### Ga3InSe3S (P3m1): adjusting biaxial strain in the (0001) plane to reach a chosen effective hole mass

We want to find the biaxial strain in the (0001) plane at which the effective hole mass of Ga3InSe3S (P3m1) reaches 0.17 mₑ, within 0.01 mₑ. To answer this, we run calculations with PBE+D3(BJ) in the unnamed plane-wave code. Only the settings -2, -1, 0, +1 and +2 % are open to us for calculations.

At 0 %, our first run yields 0.24 mₑ. Because the result is too high and one run gives no direction, we add a run at +1 %, which yields 0.20 mₑ.

We fit a straight line to the last two runs and find the target at roughly +1.8 %. Running at +2 %, the nearest available setting, gives 0.17 mₑ. Since the value is within the tolerance, the search ends.

The following table summarises each run of this search in the order it takes place.

| strain (%) | hole mass (mₑ) |
|---|---|
| 0 | 0.24 |
| 1 | 0.20 |
| 2 | 0.17 |